The question was which of 12 crystals of three elements reaches a volume per atom of 18.06 Å³ within 0.50 Å³, and we answered it by calculating one candidate at a time with PBE in VASP. Below, each candidate is shown with its known mean atomic mass.

```json
[
  {"candidate": "Zr3SnO8 (Cmmm)", "mean atomic mass (u)": 43.4},
  {"candidate": "Sc2GaN3 (P-3m1)", "mean atomic mass (u)": 33.6},
  {"candidate": "Lu2MnBr (P-6m2)", "mean atomic mass (u)": 121.2},
  {"candidate": "Zr2BiP2 (I4/mmm)", "mean atomic mass (u)": 90.7},
  {"candidate": "PdRuGe3 (P4/mmm)", "mean atomic mass (u)": 85.1},
  {"candidate": "RbAl2W3 (Immm)", "mean atomic mass (u)": 115.2},
  {"candidate": "CdIrS3 (cubic perovskite)", "mean atomic mass (u)": 80.2},
  {"candidate": "Ge3Te2S (P-4m2)", "mean atomic mass (u)": 84.2},
  {"candidate": "Li4TmGe (P-6m2)", "mean atomic mass (u)": 44.9},
  {"candidate": "CaMg6V (Amm2)", "mean atomic mass (u)": 29.6},
  {"candidate": "VBe2P3 (P-3m1)", "mean atomic mass (u)": 27.0},
  {"candidate": "Y3Zr2F (P6/mmm)", "mean atomic mass (u)": 78.0}
]
```

The choice is guided by earlier results for crystals of three elements, in which a higher mean atomic mass mostly came with a larger volume per atom.

The search began with Ge3Te2S, with a result of 25.84 Å³.

This is too high, so we turned to a crystal with a lower mean atomic mass: Zr3SnO8, whose mean atomic mass is 43.4 u, gives 12.98 Å³.

Too low, so a higher mean atomic mass was needed next. Y3Zr2F, with a mean atomic mass of 78.0 u, yields 30.87 Å³.

A linear estimate from the last two results points to a mean atomic mass of about 53.2 u. Among those left, Li4TmGe (44.9 u) is closest, with a result of 18.25 Å³.

This lies within the tolerance around the target of 18.06 Å³, so this crystal is the one sought, found after four runs.